### Finding the strain along [111] under uniaxial stress at which SrO (rock salt) reaches a chosen mean nearest-neighbour distance

We wish to determine the strain along [111] under uniaxial stress that brings the mean nearest-neighbour distance of SrO (rock salt) to 2.5769 Å, to within 0.0005 Å. The calculations are made in the unnamed code with r2SCAN. The available settings are limited to -2.4, -1.6, -0.8 and 0 %, and the answer must be sought among these.

The first run, at −1.6 %, gives 2.5735 Å.

Our result is too low, and we use what is known to decide the next step. As stretching a crystal usually moves its atoms apart, the appropriate setting is −0.8 %. With it we obtain 2.5766 Å.

With this result the target is met within the tolerance. In total the search required two runs.